**A search among crystals of space group Pm that contain phosphorus for a prescribed density**

The task is to identify which of 11 crystals of space group Pm that contain phosphorus has a density of 3.53 g/cm³, within 0.08 g/cm³. The density is calculated with PET-MAD-S 1.6+D3(BJ) in UPET, one candidate at a time. The mean atomic mass of each candidate is already known and is listed below.

<table>
<tr><th>candidate</th><th>mean atomic mass (u)</th></tr>
<tr><td>Ti2AsPCl2</td><td>45.42</td></tr>
<tr><td>Ga10SbAsP8</td><td>57.09</td></tr>
<tr><td>Ga2In2SbAsP2</td><td>78.46</td></tr>
<tr><td>Ga6SbAsP4</td><td>61.58</td></tr>
<tr><td>AlInB6P4N4</td><td>24.16</td></tr>
<tr><td>Al4AsP3</td><td>34.47</td></tr>
<tr><td>In4AsP3</td><td>78.39</td></tr>
<tr><td>Al6SbAsP4</td><td>40.21</td></tr>
<tr><td>GaInAsP</td><td>72.61</td></tr>
<tr><td>Ga4AsP3</td><td>55.84</td></tr>
<tr><td>Al2GaInP4</td><td>45.30</td></tr>
</table>

For crystals of space group Pm that contain phosphorus, earlier results indicate that the density is mostly higher where the mean atomic mass is higher. This trend is used to choose the next candidate. The first calculation, for Al4AsP3, gives 2.75 g/cm³. The value is below the target. A higher mean atomic mass is therefore sought, and Ti2AsPCl2 (45.42 u) is calculated next, giving 3.71 g/cm³. A linear estimate from the two latest results gives a mean atomic mass of approximately 43.37 u. Of the candidates not yet calculated, Al2GaInP4 lies nearest at 45.30 u, and it yields 3.52 g/cm³. This result matches the target within the tolerance, so the crystal is the one being looked for. The search required three runs.